**Progress on adjusting biaxial strain in the (001) plane to bring the band gap of Y3BePS4 (P-43m) to a target value**

We want to find the biaxial strain in the (001) plane at which the band gap of Y3BePS4 (P-43m) comes to 1.38 eV, to within 0.02 eV, using PBEsol calculations in SIESTA. Before these calculations, the structures had already been relaxed with PBE. We can run the calculation at -4.5, -3, -1.5 and 0 %, but not at settings between these values.

At 0 %, the starting point, the result is 1.66 eV. The first run already used the setting at the end of the range, and its value came out too high. Only settings on one side remain, so the next run used −3 %, which gave 1.37 eV. That meets the target of 1.38 eV within the tolerance, which ends the search after two runs. Between the runs, an interpolation suggests that 1.38 eV would be hit at about −2.90 %.